My goal was a lattice parameter b of 3.994 Å for Sn5Se7 (C2/m), within 0.002 Å, by adjusting the share of Sn replaced by Bi. I did the calculations in the unnamed plane-wave code at the HSE06 level. The settings available to me are 0, 6.67, 10 and 20 %, and nothing in between.

I began with 6.67 %, which gave 4.005 Å.

That is too high, and from one run I couldn't tell which way to go, so I tried 0 % next. It gave 3.995 Å. This meets the target of 3.994 Å within the tolerance, and I ended the search after two runs.